Let's search 13 films with (11-20) faces for one whose ionisation energy comes to 6.366 eV, within 0.060 eV, calculating one candidate at a time with PBE in the unnamed code.

From earlier calculations we already know the band gap of each candidate:

| candidate | crystal structure | film | band gap (eV) |
|---|---|---|---|
| ZnGeN2(11-20) | R3m | 9.7 Å | 0.291 |
| AlIn4Sb3As2(11-20) | R3m | 4.5 Å | 1.280 |
| NaBiS2(11-20) | R-3m | 8.1 Å | 1.893 |
| AlInO3(11-20) | R3m | 9.8 Å | 1.304 |
| MgCdSe2(11-20) | R3m | 8.6 Å | 1.949 |
| Sr3Ge2PbCl12(11-20) | – | 8 Å, Ge at the surface | 3.271 |
| ZnSe(11-20) | wurtzite | 6.1 Å | 2.236 |
| Al4SiC2(11-20) | – | 7 Å, Si at the surface | 0.304 |
| Al2Ga2SbAs3(11-20) | R3m | 10.4 Å | 0.663 |
| KBrO3(11-20) | R3m | 12.1 Å | 4.296 |
| Ga2InSbAs2(11-20) | P3m1 | 6.4 Å | 0.408 |
| CdHgTeS(11-20) | R3m | 6.7 Å | 0.985 |
| BeCdTeSe(11-20) | P3m1 | 6.2 Å | 1.951 |

Going by earlier results for films with (11-20) faces, those whose band gap is larger mostly have an ionisation energy that is higher. That steers the next pick.

1. We start with MgCdSe2(11-20), whose ionisation energy comes out as 6.012 eV.
2. Below the target. Next is ZnSe(11-20), whose band gap is larger at 2.236 eV, giving 5.925 eV.
3. So ZnSe(11-20) is a step the wrong way, which tells us there's more to this than the band gap. To bring the value up, the search turns to Sr3Ge2PbCl12(11-20), which has a larger band gap of 3.271 eV. Its result is 6.397 eV.

Here we have it: this crystal is the one we wanted.